Out of 11 crystals that contain aluminium, the aim was to find one with a formation energy of -0.3803 eV/atom, allowing 0.0800 eV/atom. Candidates were calculated one after another with PBE in VASP. Each candidate's mean nearest-neighbour distance had been calculated earlier. The values were as follows.

```
candidate     structure  mean nearest-neighbour distance (Å)
ZrAl3        Cu3Au type                                2.902
VAlN             P4/nmm                                2.036
KAlGeO4            P6_3                                1.935
Al5Sb2As3          Imm2                                2.522
LiAlSi2N4           I-4                                1.807
La12AlGaAs2      I4/mmm                                3.448
AlPtMo6            Pm-3                                2.534
Mn3AlC            Pm-3m                                2.057
Al3InO6              Pm                                1.847
TaMnZnAl9         P-6m2                                2.657
Al2Ga3P5            R3m                                2.382
```

The choice was guided by earlier results for crystals that contain aluminium: among them, a larger mean nearest-neighbour distance mostly came with a higher formation energy.

A first run was made for AlPtMo6, giving -0.1884 eV/atom.

Being too high, the result led to the choice of Al2Ga3P5, a crystal with a smaller mean nearest-neighbour distance of 2.382 Å, which yielded -0.5044 eV/atom.

According to a straight line through the two latest points, the target corresponded to a mean nearest-neighbour distance near 2.442 Å. We chose Al5Sb2As3, whose mean nearest-neighbour distance of 2.522 Å came closest, and obtained -0.3362 eV/atom.

The result was within the tolerance of the target, which identified this crystal as the one sought.